For HfAlGaMoO8 (Cm), which biaxial strain in the (010) plane gives a density of 5.82 g/cm³, within 0.02 g/cm³? We answer this with calculations in VASP, using r2SCAN. Calculations can be run only at the following settings: -2.4, -1.2, 0, +1.2 and +2.4 %.

The first run, at 0 %, gives 5.64 g/cm³.

So far the result is too low. Given that stretching a crystal usually lowers its density, the setting on the side indicated is −2.4 %, and it yields 5.83 g/cm³.

This is within the tolerance of the target, and the search is complete.